**Search among films with (11-20) faces for a given electron affinity**

Among 12 films with (11-20) faces, we look for one with an electron affinity of 4.164 eV, to within 0.080 eV. Candidates are calculated one after another with PBE in Quantum ESPRESSO. The crystal structures had been relaxed with PBEsol beforehand.

The table gives the band gap of the candidates, taken from earlier calculations.

| candidate | crystal structure | film | band gap (eV) |
|---|---|---|---|
| Si5Sn(11-20) | P3m1 | 7.9 Å, H-capped | 1.2 |
| Mg2SeS(11-20) | R-3m | 5.6 Å | 0.5 |
| Si3C(11-20) | P3m1 | 6.8 Å | 0.2 |
| ZnCd2Te2Se(11-20) | P3m1 | 8.8 Å | 1.4 |
| GaInAs2(11-20) | R3m | 8.3 Å | 1.0 |
| SiC(11-20) | wurtzite | 10.8 Å, H-capped | 2.8 |
| SiGe2C(11-20) | P3m1 | 7.1 Å | 0.2 |
| ZnSe(11-20) | wurtzite | 11.9 Å | 2.0 |
| GaInSbAs(11-20) | R3m | 8.6 Å | 0.8 |
| LiSbTe2(11-20) | R-3m | 8.5 Å | 0.6 |
| MgGeN2(11-20) | P3m1 | 11.2 Å | 0.7 |
| MgO(11-20) | P6_3/mmc | 8.7 Å | 3.1 |

The choice is guided by earlier results for films with (11-20) faces: in these, a larger band gap mostly comes with a smaller electron affinity.

1. The first candidate is GaInSbAs(11-20). Its electron affinity comes out at 3.910 eV.
2. The value is below the target. The next candidate, Mg2SeS(11-20), has a smaller band gap of 0.5 eV and yields 4.154 eV.

This crystal meets the target 4.164 eV within the tolerance, so it is the one sought. The search ends after two runs.